Selecting from crystals that contain boron by shear modulus

This entry identifies which of 9 crystals that contain boron has a shear modulus of 270.48 GPa, within 9.00 GPa. It calculates the shear modulus for one candidate at a time with PET-OMAD-S in UPET 0.3.1. The following table gives the volume per atom of each candidate from earlier calculations.

| candidate | volume per atom (Å³) |
|---|---|
| InB3Sb4 (Pmm2) | 21.083 |
| Al2B3P4N (Cm) | 15.273 |
| TiB (rock salt) | 11.312 |
| AlB5N6 (P31m) | 6.548 |
| LuBS3 (R-3c) | 20.569 |
| AlB2N3 (Cmc2_1) | 7.173 |
| Ti2VB6 (R-3m) | 8.123 |
| AlB2AsP2 (I-4m2) | 14.945 |
| Sc2ZrB6 (R-3m) | 9.902 |

The search relies on a trend from earlier results for crystals that contain boron: where the volume per atom is larger, the shear modulus is mostly lower. The first candidate is TiB. Its shear modulus is 65.44 GPa. The value is too low, so AlB2N3, with a smaller volume per atom of 7.173 Å³, comes next and gives 201.10 GPa. That is too low, so the next candidate has a smaller volume per atom: AlB5N6, with a volume per atom of 6.548 Å³. It gives 267.47 GPa. This crystal is the one the search looks for, so the search stops here.